**Finding the pressure that gives BaS (rock salt) a chosen density**

Which pressure gives BaS (rock salt) a density of 4.730 g/cm³, within 0.030 g/cm³? We answer this with PBE calculations in VASP 6.6.1. Runs are available at 0, 2, 4 and 6 GPa and at no other setting, so the answer must be one of these.

At 0 GPa, our first run yields 4.238 g/cm³. The last value is too low, and pressure raises the density. So we step to 4 GPa, where the calculation returns 4.591 g/cm³. If we draw a straight line through the last two results, it hits the target near 5.6 GPa. At 6 GPa, the nearest setting, we obtain 4.739 g/cm³. We stop here: 6 GPa gives 4.739 g/cm³, close enough to 4.730 g/cm³, and the search takes three runs.